In this exercise we ask at which pressure the lattice parameter a of Li2Te (antifluorite) reaches 6.189 Å, within 0.020 Å. We answer it with PBEsol calculations in VASP. For this exercise, a calculation can be done at 0, 2, 4 and 6 GPa, but not in between or beyond these values.

We start at 6 GPa. The result is 6.112 Å.

So far the result is too low. Here it helps that pressure usually shortens the lattice parameters. Following that, we move to 2 GPa, which gives 6.311 Å.

The last two runs define a straight line that meets the target at around 4.5 GPa. At 4 GPa, the closest setting, we get 6.202 Å.

That is close enough to the target of 6.189 Å, and we can stop.